Screening crystals of space group Pm-3m for a chosen mean nearest-neighbour distance

With LAK in VASP, the mean nearest-neighbour distance of 10 crystals of space group Pm-3m is calculated in turn to find one within 0.030 Å of 3.042 Å. For all candidates the mean atomic mass is known beforehand:

| candidate | mean atomic mass (u) |
|---|---|
| Li4IBr3 | 49.30 |
| Ca3SnO | 50.99 |
| LaPd3B | 93.80 |
| Al8Pt5Ru3 | 93.40 |
| Li4Cl3F | 19.14 |
| Mg3CuO4 | 25.06 |
| Ba3InO | 108.56 |
| Ba4Se3S | 102.29 |
| Al4PN3 | 22.62 |
| Al4P3N | 26.86 |

In earlier results for crystals of space group Pm-3m, mean atomic mass and mean nearest-neighbour distance mostly rise together, a higher mean atomic mass coming with a larger mean nearest-neighbour distance. The next candidate is chosen accordingly.

The first result, for Ca3SnO, is 2.631 Å. The value is too low, so Al8Pt5Ru3 is tried next for its higher mean atomic mass of 93.40 u. It gives 2.629 Å. Al8Pt5Ru3 does not follow the rule of thumb: its result is further from the target. Other factors besides the mean atomic mass play a part, and the search continues. Since the value falls short of the target, the next candidate should have a higher mean atomic mass. This is Ba3InO, at 108.56 u, which yields 3.028 Å. The search therefore ends here with the crystal sought.